Selection from crystals of space group R32 by degree of spin polarisation near the Fermi level

Which of 10 crystals of space group R32 has a degree of spin polarisation near the Fermi level of 69.5 %, within 2.0 %? To answer this, the degree of spin polarisation near the Fermi level was calculated for one candidate at a time with PBEsol in Quantum ESPRESSO 7.5.

The mean atomic mass is already known for every candidate and is listed below.

| candidate | mean atomic mass (u) |
|---|---|
| SrTi3O6 | 32.7 |
| CaZrRu2O6 | 42.9 |
| LaFe2BiO6 | 55.6 |
| CaZrFe2O6 | 33.9 |
| HfFe2PbO6 | 59.3 |
| VAlS3 | 34.8 |
| BaTi3O6 | 37.7 |
| Cr3Mo3Pb2 | 107.3 |
| VAlO3 | 25.2 |
| VAlSe3 | 63.0 |

Among crystals of space group R32, a higher mean atomic mass has mostly gone with a lower degree of spin polarisation near the Fermi level in earlier results, and the choice of candidates follows this trend. Calculation starts with CaZrFe2O6, which gives 72.5 %. As the value is above the target, BaTi3O6 is chosen next for its higher mean atomic mass of 37.7 u, and it gives 88.3 %. Against the expectation from the mean atomic mass, BaTi3O6 moves the result away from the target, showing that other factors matter as well. As the value is above the target, HfFe2PbO6 is chosen next for its higher mean atomic mass of 59.3 u, and it gives 70.0 %. Hence this crystal is the one being looked for, and no further candidates need to be examined.